For 9 gallium-doped crystals, the question is which one reaches a substitution energy of 2.428 eV within 0.060 eV. One candidate after another is calculated with MACE-MPA-0, using MACE 0.3.16.

For each candidate, the change in volume per atom is known from earlier calculations and is given here.

```
candidate  crystal structure                      defect  change in volume (%)
AlIr               CsCl type  Ga-doped, cell of 32 atoms                   0.2
Ta2Al5Ag              P4/mmm  Ga-doped, cell of 32 atoms                   0.0
ZnS                   P6_3mc  Ga-doped, cell of 32 atoms                  -0.4
CoNi3Si4                  R3  Ga-doped, cell of 32 atoms                   0.8
MgZnO2                  R-3m  Ga-doped, cell of 28 atoms                   0.7
Sn5C3                  P-43m  Ga-doped, cell of 32 atoms                  -1.8
MnCoB4                  Pmm2  Ga-doped, cell of 24 atoms                   3.4
ScIn3O6                   R3  Ga-doped, cell of 30 atoms                  -2.3
TiSb2                 I4/mcm  Ga-doped, cell of 24 atoms                  -0.6
```

For gallium-doped crystals, earlier results indicate that the substitution energy is mostly higher where the change in volume per atom is larger. This trend guides the choice. Calculation begins with Ga-doped ScIn3O6, which gives -0.407 eV. Since the result falls short of the target, the next candidate is Ga-doped CoNi3Si4, with a larger change in volume per atom of 0.8 %. Its result is 0.100 eV. Too low a result leads to Ga-doped MnCoB4, a candidate with a larger change in volume per atom (3.4 %). The calculation gives 2.421 eV. Since its value falls within the tolerance, this crystal is the one sought.